We want to know at which biaxial strain in the (001) plane the quasiparticle mass enhancement of Co2NiRh (Pmm2) comes to 2.19, allowing 0.01 either way. PBEsol+DMFT calculations in w2dynamics will tell us. All calculations start from structures relaxed beforehand with PBEsol. DMFT describes the paramagnet at 600 K. You can only run the calculation at the following settings: -0.75, 0, +0.75 and +1.5 %.

We start at +1.5 % and get 2.28. Our first run sat at the end of the range of settings, and its value came out too high. Only settings on one side remain, so we try +0.75 % next, which gives 2.23. From a straight line through the last two points, the target should lie near +0.15 %. The closest setting we can use is 0 %, and there the result is 2.19. The result is within the tolerance, and the search is finished after three runs.

The table gives the complete set of runs described above, from first to last.

```
strain (%)  mass enhancement
1.5                     2.28
0.75                    2.23
0                       2.19
```